### Identifying, among crystals of three elements, a crystal with a specified elastic constant C12

The aim here is to identify, among 13 crystals of three elements, a crystal whose elastic constant C12 equals 136.48 GPa within 6.00 GPa. Candidates are calculated one after another with MACE-MPA-0 in MACE 0.3.16.

Previous calculations supply the following values of the volume per atom for the candidates.

```
candidate,volume per atom (Å³)
MgFeTe2 (P-4m2),31.36
Fe2Co2N (P4/mmm),10.51
Zn3Te2Se (P3m1),27.78
NiPdGe (P3m1),14.31
CsMnF3 (cubic perovskite),17.13
Nb2CrN3 (I4/mmm),10.47
LiGaTe2 (R3m),30.49
MgCu3O4 (P-43m),11.89
SrCeO3 (P3m1),15.72
TiNb2Ru3 (P-3m1),15.57
Fe6Ge2C (P-62m),10.97
InB3P4 (P-4m2),14.39
CaTaFe4 (F-43m),14.60
```

For crystals of three elements, earlier results suggest that a larger volume per atom usually accompanies a lower elastic constant C12, and the candidates are chosen with this in mind. The search begins with Nb2CrN3, whose elastic constant C12 is calculated to be 313.62 GPa. Being too high, this value points to a crystal with a larger volume per atom. Zn3Te2Se, with 27.78 Å³, is calculated next and gives 34.02 GPa. Since the value falls short of the target, the next candidate should have a smaller volume per atom. The choice falls on SrCeO3 (15.72 Å³), which gives 115.15 GPa. A straight line through the last two results places the target at a volume per atom of about 12.55 Å³. Of the remaining candidates, MgCu3O4 comes closest, with 11.89 Å³, and gives 118.51 GPa. This result is too low, so a crystal with a smaller volume per atom is taken next: Fe2Co2N, with a volume per atom of 10.51 Å³. It gives 131.83 GPa. This crystal is therefore the one sought, and the search ends.